**Picking one of the strontium-doped crystals by its maximum gap near the Fermi level**

Out of 12 strontium-doped crystals, I wanted one whose maximum gap near the Fermi level came to 6.7 eV within 0.2 eV. I ran PBE calculations in Quantum ESPRESSO, one candidate after another. The distance to the site's neighbours of each candidate was already known from earlier calculations:

```
candidate  crystal structure                      defect  mean distance to neighbours (Å)
BaCaTi2O6               Pmm2  Sr-doped, cell of 40 atoms                             2.61
KYF4                    R-3m  Sr-doped, cell of 24 atoms                             2.49
BaZr2PbO6               Pmm2  Sr-doped, cell of 40 atoms                             2.96
BaSnS2                P2_1/c  Sr-doped, cell of 32 atoms                             3.09
CaSnO3      cubic perovskite  Sr-doped, cell of 40 atoms                             2.90
LaNbO4                I4_1/a  Sr-doped, cell of 24 atoms                             2.59
K2CaC2O6                R-3m  Sr-doped, cell of 44 atoms                             2.83
BaO2                  I4/mmm  Sr-doped, cell of 24 atoms                             2.72
La2AlGaO6                R-3  Sr-doped, cell of 30 atoms                             2.54
LuTaO4                  C2/c  Sr-doped, cell of 24 atoms                             2.50
BaF2                fluorite  Sr-doped, cell of 24 atoms                             2.61
BaSnO3      cubic perovskite  Sr-doped, cell of 40 atoms                             2.92
```

Earlier results for strontium-doped crystals showed that those with a larger distance to the site's neighbours mostly had a smaller maximum gap near the Fermi level, so I used that to guide the choice.

My first pick was Sr-doped BaSnO3, with a result of 0.5 eV. The result fell short, so the next pick was Sr-doped KYF4, which has a smaller distance to the site's neighbours (2.49 Å). That gave 6.7 eV. That was within the tolerance of the target, so this crystal was the one I was looking for.